At what biaxial strain in the (0001) plane does Zr3CN2 (P-3m1) reach an in-plane stress of 4.29 GPa, to within 1.00 GPa? I run PBEsol calculations in VASP to answer that. The available runs cover -2, -1, +1 and +2 %, with nothing in between.

The first result, at −1 %, is −5.10 GPa.

The value so far is too low. Since more stretching needs more tensile stress, I move to +1 %, which gives 4.97 GPa. That is within the tolerance, and the search stops here.